## Searching crystals of space group I4mm for a chosen band gap

We look for a crystal among 11 crystals of space group I4mm with a band gap of 3.28 eV. A deviation of up to 0.10 eV is accepted. Each candidate is calculated separately with GPAW 26.7.0 at the HSE06@PBE level. We did not relax the structures again here. They had already been relaxed with PBEsol.

Each candidate comes with a known mean atomic mass, shown here.

| candidate | mean atomic mass (u) |
|---|---|
| Cs2SnBr5Cl | 91 |
| Li2TaNbO6 | 38 |
| Cs2AgBiI5Br | 130 |
| Ge3TeSeS | 76 |
| HfWO5 | 63 |
| ZrSnPb2O6 | 72 |
| SrLaAlO4 | 45 |
| LaAlPbO4 | 62 |
| Sr4H4Br3Cl | 52 |
| Cs2GePbIBr5 | 107 |
| K3NaBr2O | 45 |

We pick candidates using earlier results for crystals of space group I4mm. In that group, a higher mean atomic mass mostly means a smaller band gap.

We start with Sr4H4Br3Cl. The result is 4.89 eV. Too high. We move to a higher mean atomic mass and try Ge3TeSeS (76 u). The result is 0.37 eV. From a linear estimate, the target sits at a mean atomic mass of about 61 u. LaAlPbO4 (62 u) is the closest candidate left. We get 3.35 eV. The result is close enough to the target. So this crystal is the one we wanted.